For Zn2Cd2SeS3 (P3m1), the task is to tune the biaxial strain in the (0001) plane until the density is 4.52 g/cm³ to within 0.01 g/cm³. The calculations were done with MACE-MPA-0 in MACE. For reference, the setup only allows runs at 0, +0.5, +1 and +1.5 %.

The first run, at 0 %, gives 4.58 g/cm³. The value so far is too high. Since stretching a crystal usually lowers its density, the next setting to try is +0.5 %, which gave 4.55 g/cm³.

From the last two runs, a linear estimate gives about +1.00 %. The next run is at +1 %, the closest setting available, and it gives 4.52 g/cm³. That's within the tolerance, so the search is done.